The task is to find the thickness of a film with (010) faces at which the density of states near the Fermi level of WMoSi4 (Pmmn) reaches 0.31 states/eV per atom, within 0.04 states/eV per atom. Calculations with PBE in SIESTA answer this. Calculations are available only at 3.9, 7.9, 11.8 and 15.7 Å.

Run 1 is at 7.9 Å and gives 0.52 states/eV per atom.

The target is lower than this. To learn which way to go, a second run is made at 11.8 Å. It yields 0.41 states/eV per atom.

The last step went the right way but not far enough. The next run is at 15.7 Å, further on. It gives 0.30 states/eV per atom.

This value is close enough to the target. The search is complete.